# Screening films that contain selenium for a set work function

The task: find, among 12 films that contain selenium, a crystal whose work function comes within 0.040 eV of 4.911 eV. The unnamed code computes one candidate after the other with PBEsol. The following table collects the mean nearest-neighbour distance of each candidate, as known from earlier calculations.

```
candidate	crystal structure	film	mean nearest-neighbour distance (Å)
Ga2AgAsSe2(100)	I-4m2	10.0 Å	2.4428
InSe(010)	Pnnm	5.5 Å	2.7503
Co3Se4(001)	C2/m	5.3 Å	2.1808
Hf2V2SeO7(010)	–	13 Å, Se at the surface	1.9912
FeSe2(100)	Pnnm	16.5 Å	2.2863
PdSe2(110)	Pa-3	9.0 Å	2.4293
Mn2TeSe(11-20)	R3m	8.5 Å	2.5198
Ba2TiMnSe6(10-10)	P-3m1	6.0 Å	2.6153
Cu2GeTe2Se(010)	–	13 Å, Se at the surface	2.4376
YSe(001)	rock salt	17.1 Å	2.7845
Cd2SeS(100)	P4/nmm	6.0 Å	2.6459
TiSnSe(11-20)	P3m1	5.0 Å	2.5661
```

In earlier results for films that contain selenium, candidates whose mean nearest-neighbour distance is larger mostly have a work function that is smaller. This guides which one the search tries.

We begin with Mn2TeSe(11-20), which gives 4.824 eV. That is too low, so we pick a crystal with a smaller mean nearest-neighbour distance: Cu2GeTe2Se(010), with 2.4376 Å. It gives 4.692 eV. The value for Cu2GeTe2Se(010) moves the wrong way. Other factors besides the mean nearest-neighbour distance are at work, so we keep searching. To raise the value, we try FeSe2(100), with a mean nearest-neighbour distance of 2.2863 Å, which is smaller. It returns 5.042 eV. A linear estimate from the last two results points to a mean nearest-neighbour distance near 2.3429 Å. The closest candidate left is PdSe2(110), at 2.4293 Å, which yields 4.918 eV. That matches the target of 4.911 eV, and the search ends after four runs.